## Biaxial strain in the (001) plane and the minimum direct gap of GeO2 (Cc)

Calculations with PBE in GPAW 26.7.0 show at which biaxial strain in the (001) plane the minimum direct gap of GeO2 (Cc) comes to 3.414 eV, within 0.004 eV. The available settings are -1.5, -0.75, 0, +0.75 and +1.5 %. No others can be used.

A first run at 0 % gives 3.376 eV. This is too low. One run does not show which way to go. So a second run is made at +1.5 %. It gives 3.328 eV. A straight line through the last two runs reaches the target at about -1.19 %. The nearest available setting is -1.5 %. It gives 3.414 eV. The value falls within the tolerance. The search took three runs in all.